At which thickness of a film with (11-20) faces does the ionisation energy of BeTe (wurtzite) come to 5.41 eV, within 0.03 eV? Calculations with PBE in GPAW 26.7.0 are used to answer this. Runs can be performed at 4, 8, 12 and 16 Å, and at no other setting.

A first calculation at 4 Å gives 5.89 eV. The first run used the extreme setting at one end of the available range, and its value was already too high. Only settings on one side of it could therefore bring the value down, and the next run used 12 Å, which gave 5.43 eV. The deviation from the target is within the tolerance. The search therefore ends.